One of 12 crystals that contain hafnium is to be found whose density is 13.054 g/cm³, to within 0.200 g/cm³. LDA calculations in VASP treat one candidate at a time.

Already known for every candidate is its mean atomic mass:

```
candidate,mean atomic mass (u)
CaHfH6 (C2/m),28
HfNb5N6 (C2/m),61
HfTiSi2 (Cmmm),71
Sr2HfTiO6 (I4/m),50
Hf2Al3Rh (R-3m),90
LiHfTiBiO6 (R3),54
HfSi2GeO8 (I-4m2),36
Ba2HfSi2O8 (P4bm),49
HfTiN2 (R-3m),64
HfZn6W (P4/mmm),94
Hf3Ru3BiAs2 (P3),133
SrHf2SnO6 (Amm2),66
```

Guide: among crystals that contain hafnium, earlier results link a higher mean atomic mass with a higher density in most cases.

1. The first candidate is Hf2Al3Rh. Its density comes out as 9.315 g/cm³.
2. The value falls short of the target, so the choice moves to a higher mean atomic mass. Hf3Ru3BiAs2 (133 u) gives 13.176 g/cm³.

That is the crystal we were looking for, found after two runs.